A search over biaxial strain in the (0001) plane for the wanted density of SiGePbC (P3m1)

Which biaxial strain in the (0001) plane brings the density of SiGePbC (P3m1) to 6.984 g/cm³? We accept anything within 0.020 g/cm³. To find out, we run PET-OMAD-S in UPET. Nothing between the listed points is computed. The available settings are -3.6, -2.4, -1.2 and 0 %.

At 0 %, the first run gives 6.741 g/cm³.

Right now we are too low. From physics, stretching a crystal usually lowers its density. So the next run should use -1.2 %. That run gives 6.866 g/cm³.

A linear estimate from the last two points puts the target near -2.3 %. We run at -2.4 %, the closest available setting. That gives 6.993 g/cm³.

This meets the target 6.984 g/cm³ within the tolerance. No more runs are needed.